To find the strain along [1-100] under uniaxial stress at which GaSe (P6_3/mmc) attains a band gap of 1.905 eV, within 0.020 eV, we performed a series of HSE06+D3 calculations with VASP 6.6.1. Since runs are possible only at -1.5, -0.75, 0, +0.75 and +1.5 %, the answer is restricted to these values.

At -0.75 %, the initial run gives 2.020 eV. The value is above the target, but a single point cannot reveal which way to move, so a further calculation at 0 % was performed. It gives 1.952 eV. A straight line through the last two results reaches the target at about +0.52 %. The nearest available setting is +0.75 %, which gives 1.867 eV. The target of 1.905 eV falls between the results obtained at 0 % and +0.75 %, which are neighbours among the available settings. Neither result is within the tolerance, however, and the search therefore found no setting. The closest is +0.75 %, which gave 1.867 eV, while linear interpolation puts the crossing at about +0.41 %.